I search for the share of S replaced by Te that gives Cu2HgGeS4 (I-42m) a band gap of 0.626 eV (tolerance 0.020 eV), calculating with HSE12 in VASP. The geometries come from an earlier relaxation with r2SCAN. My calculations are restricted to 0, 25, 50, 75 and 100 %, so the answer has to come from those runs.

First run at 50 %: 0.738 eV. That is too high, and one run does not tell me which way to move, so I try 25 % next. It gives 1.190 eV. The last step went the wrong way. At 75 %, on the opposite side, I get 0.635 eV. That is inside the tolerance, and I need no further runs.